The question is which pressure gives MgSnO2 (P4mm) a minimum direct gap of 2.36 eV, with a tolerance of 0.01 eV. r2SCAN+D3(BJ) calculations in VASP 6.6.1 settle it. Runs are restricted to 0, 2, 4, 6 and 8 GPa, and the search is confined to these settings.

First, 0 GPa: the run gives 2.49 eV.

The search began at the limit of the available settings, and the result there was too high. With only one direction left open, the next run took 4 GPa and returned 2.36 eV. That result is within the tolerance, and the search stops after two runs.